Screening crystals of four elements for a target effective hole mass

Search among 14 crystals of four elements for an effective hole mass of 2.040 mₑ, tolerance 0.070 mₑ. Method: LAK in VASP 6.6.1, one candidate per run. The crystal structures were relaxed beforehand with r2SCAN. Earlier runs already give the minimum direct gap for all candidates. See the table.

```
candidate,structure,minimum direct gap (eV)
Y2TaNbO8,P2,4.37
SrAgSCl,P4/nmm,1.98
Al2B3P2N3,Cm,2.18
Zn2Cd4Se5S,P3m1,1.52
In5SbAs3P,Cm,0.43
Al3In2As3P2,R3m,1.89
LaYAl2O6,R3,4.91
AlGa2BP4,Cm,1.69
SrAgSF,P4/nmm,2.03
MgTaNbO6,P-42_1m,2.98
AlInCdTe4,I-4,2.02
Al2GaIn5N8,Cm,1.25
CdHgSeS,P3m1,0.47
Rb2AgSbBr6,Fm-3m,2.39
```

The choice follows a trend seen in earlier results. For crystals of four elements, those with a larger minimum direct gap mostly have a larger effective hole mass.

The first run is on In5SbAs3P. It gives 0.095 mₑ. Too low. We choose MgTaNbO6, with a larger minimum direct gap of 2.98 eV. It gives 2.013 mₑ. This is the crystal that was looked for. The search ends after two runs.